Using PBEsol in the unnamed plane-wave code, we calculate the surface energy of 14 films that contain tungsten one by one until a value of 2.407 J/m², within 0.050 J/m², is found.

For each candidate, the mean nearest-neighbour distance from earlier calculations is given in the table below.

| candidate | crystal structure | film | mean nearest-neighbour distance (Å) |
|---|---|---|---|
| WMoSi2C4(11-20) | P3m1 | 6.2 Å | 1.8731 |
| W2MoSi5Ge(010) | Cm | 4.5 Å | 2.5050 |
| CoW(11-20) | WC type | 5.4 Å | 2.4463 |
| WMoSi3Ge(010) | Amm2 | 4.6 Å | 2.5281 |
| W2MoSi6(100) | C2/m | 15.6 Å | 2.5609 |
| WMo2(001) | Fmmm | 6.6 Å | 2.6539 |
| WMo2Si6(001) | C222 | 13.2 Å | 2.5058 |
| TaW6(001) | C2/m | 7.0 Å | 2.6182 |
| AlWO4(001) | P2_1/c | 10.0 Å | 1.8599 |
| Ta5RuW4(110) | P4/mmm | 9.0 Å | 2.6907 |
| WMoN2(10-10) | P-3m1 | 4.9 Å | 2.0789 |
| W2Si3Ge(010) | Cmmm | 7.9 Å | 2.5436 |
| Ta8W(100) | I4/mmm | 14.7 Å | 2.7541 |
| RuWN(100) | P4/nmm | 4.2 Å | 1.9927 |

The choice of the next candidate follows a tendency seen in earlier results for films that contain tungsten, where a larger mean nearest-neighbour distance mostly goes with a higher surface energy.

The search begins with WMo2Si6(001). Its surface energy is 2.226 J/m². Since the result is too low, the next candidate should have a larger mean nearest-neighbour distance. We choose TaW6(001), with 2.6182 Å, and obtain 4.102 J/m². A linear estimate from the last two results places the target near a mean nearest-neighbour distance of 2.5166 Å. The closest remaining candidate is WMoSi3Ge(010) (2.5281 Å), which yields 2.251 J/m². From the last two results, a linear estimate suggests a mean nearest-neighbour distance of about 2.5357 Å. We therefore calculate W2Si3Ge(010), whose mean nearest-neighbour distance of 2.5436 Å is the closest left, and obtain 2.380 J/m². This crystal matches the target of 2.407 J/m² within the tolerance and is the one that was looked for.